We look for the strain along [11-20] under uniaxial stress at which MgSnSeC (R3m) has a volume per atom of 21.389 Å³. A deviation of up to 0.010 Å³ is accepted. The calculations use LDA in SIESTA 5.4.2. Calculations are available only at -2.4, -1.6, -0.8 and 0 %.

We begin with a run at 0 %. This gives 21.461 Å³.

The last value was too high. It is known that stretching a crystal usually gives it more volume. We therefore try -0.8 %. With this setting the result is 21.395 Å³.

With 21.395 Å³ at -0.8 %, the target is met. The search took two runs.